### Screening crystals that contain gallium by bulk modulus

This search looked for a bulk modulus of 49.92 GPa, within 5.00 GPa, among 10 crystals that contain gallium. The bulk modulus was computed candidate by candidate with MACE-MPA-0 in MACE 0.3.16. Each candidate's formation energy, as obtained in earlier calculations, is given in the following table.

```
candidate     structure  formation energy (eV/atom)
GaTlAsP            Pmm2                       -0.08
ScGa3B4O12          R32                       -2.47
Li2GaInO4          P2/m                       -1.94
Al4GaSb5             Cm                       -0.17
ScAlGa2O6         P-6m2                       -2.55
Nd2AlGaO6           R-3                       -3.09
Al3Ga4InO12       P-3m1                       -2.27
LuGa3O6              Cm                       -2.44
AlGa2Sb2As           Cm                       -0.22
AlGa3In2As5P         Cm                       -0.33
```

Among crystals that contain gallium, a higher formation energy had mostly gone with a lower bulk modulus in earlier results. The search used this as a guide, within crystals that contain gallium only.

1. The first candidate was Nd2AlGaO6, with a calculated bulk modulus of 180.90 GPa.
2. Above target, so the search moved to a higher formation energy: AlGa2Sb2As (-0.22 eV/atom) gave 53.37 GPa.

It matched 49.92 GPa within the tolerance, which identified it as the crystal looked for. The search took two runs.